Question: which of 11 crystals of space group R3m that contain antimony reaches an estimated Vickers hardness of 2.64 GPa, within 0.07 GPa? I answer it one calculation at a time, with PET-OMat-S in UPET 0.3.1. Each candidate's mean nearest-neighbour distance, taken from earlier calculations, is shown below.

```json
[
  {"candidate": "Al2Ga2InSb5", "mean nearest-neighbour distance (Å)": 2.7087},
  {"candidate": "In5Sb4P", "mean nearest-neighbour distance (Å)": 2.7818},
  {"candidate": "Ga5Sb4P", "mean nearest-neighbour distance (Å)": 2.5934},
  {"candidate": "Ga2In2SbAs3", "mean nearest-neighbour distance (Å)": 2.5837},
  {"candidate": "Al5Sb4P", "mean nearest-neighbour distance (Å)": 2.5971},
  {"candidate": "AlIn4Sb5", "mean nearest-neighbour distance (Å)": 2.8158},
  {"candidate": "Ga3In4Sb7", "mean nearest-neighbour distance (Å)": 2.7652},
  {"candidate": "Ga5SbAs3P", "mean nearest-neighbour distance (Å)": 2.4787},
  {"candidate": "AlIn6Sb3As4", "mean nearest-neighbour distance (Å)": 2.6982},
  {"candidate": "AlIn3SbAs3", "mean nearest-neighbour distance (Å)": 2.6580},
  {"candidate": "Al3Ga4Sb7", "mean nearest-neighbour distance (Å)": 2.6917}
]
```

Earlier results for crystals of space group R3m that contain antimony show that those with a larger mean nearest-neighbour distance mostly have a lower estimated Vickers hardness. I use this to choose candidates.

First candidate: Ga2In2SbAs3. Result: 3.59 GPa. The result is above the target, so the next pick has a larger mean nearest-neighbour distance. That is Al3Ga4Sb7, with 2.6917 Å, and it gives 4.34 GPa. Al3Ga4Sb7 went the wrong way, contrary to the rule of thumb. The mean nearest-neighbour distance does not decide everything. The search goes on. Since the value is too high, we choose AlIn4Sb5, which has a larger mean nearest-neighbour distance of 2.8158 Å. The calculation yields 2.67 GPa. That is the crystal sought. I needed three runs to find it.